The task is to find the strain along [001] under uniaxial stress that gives NaH4C3N3O4 (P-1) a transverse strain of 0.333 %. The result may differ from the target by 0.070 %. Each run uses PET-MAD-S 1.6+D3(BJ) in UPET. Calculations are available only at -2, -1, +1 and +2 %.

A first calculation at +2 % yields -0.616 %. At this point the value is too low. The relevant fact is that a crystal that is stretched in one direction usually shrinks across it. This points to -1 % as the next setting. The run gives 0.372 %.

The result falls inside the tolerance. The search is complete. An interpolation between the runs puts exactly 0.333 % at about -0.88 %.